At which biaxial strain in the (11-20) plane does the mean nearest-neighbour distance of MgGeO3 (R32) reach 1.9141 Å, to within 0.0004 Å? Calculations with rigid-ion Morse in LAMMPS answer the question. The available runs cover -1.6, -0.8, 0, +0.8 and +1.6 % and nothing in between.

At 0 %, the first calculation yields 1.9124 Å.

It is known that stretching a crystal usually moves its atoms apart. With the current value too low, the search moves to +0.8 % and obtains 1.9132 Å.

A linear estimate from the last two results points to about +1.70 %. We run the nearest available setting, +1.6 %, and get 1.9141 Å.

This lies close enough to the target to end the search.